The task is to find, among 10 crystals that contain silicon, a crystal whose band gap is 4.0 eV within 0.2 eV. We use GLLB-SC in GPAW 26.7.0 and calculate one candidate after the other. Before these calculations, all structures were relaxed with PBEsol.

For every candidate, the mean atomic mass is known in advance. Here are the values:

```
candidate      structure  mean atomic mass (u)
HfSi5N8               Pm                  30.8
Si2Ge3Sn            C222                  65.5
Si2P2S            Cmc2_1                  30.0
SiGe            P6_3/mmc                  50.4
SiTe2              I-42d                  94.4
ScAuSi      half-Heusler                  90.0
Si5Ge               Imm2                  35.5
Si2SnO6             C222                  30.1
Hf2Si3GeN8            Pm                  44.7
ZrSi2N4               Pm                  29.1
```

We pick candidates with one trend in mind. In earlier results for crystals that contain silicon, a higher mean atomic mass mostly came with a smaller band gap.

First we calculate SiGe and obtain 0.7 eV.

The result is below the target. We therefore pick a crystal with a lower mean atomic mass, ZrSi2N4 (29.1 u), and get 4.1 eV.

This lies within the tolerance of the target, so we have found our crystal.